Among 10 crystals of space group I4mm, we look for a maximum zone-centre phonon frequency without LO shift of 226.68 cm⁻¹, allowing a tolerance of 20.00 cm⁻¹. The maximum zone-centre phonon frequency without LO shift is computed with PET-OMat-S in UPET, one candidate at a time.

The mean atomic mass of each candidate is already known and is listed below.

```
candidate   mean atomic mass (u)
HfTiCu2Ge2                 83.12
AlCoRu                     62.33
ZrTiNbN3                   45.67
InPdSi                     83.11
Nb3ZnNi                    80.56
Ti2NbC2N                   37.78
Ti2VSi5Ge                  39.97
CoNiCu                     60.39
YAlInN3                    45.45
Al4CoNiPt2                 76.96
```

Earlier results for crystals of space group I4mm show that those with a higher mean atomic mass mostly have a lower maximum zone-centre phonon frequency without LO shift. This tendency guides the choice among the candidates.

The search begins with YAlInN3. Its maximum zone-centre phonon frequency without LO shift is 715.69 cm⁻¹. Because this is too high, the search moves to InPdSi, a crystal with a higher mean atomic mass of 83.11 u. Its result is 236.69 cm⁻¹. This crystal is therefore the one that was sought, and the search ends after two runs.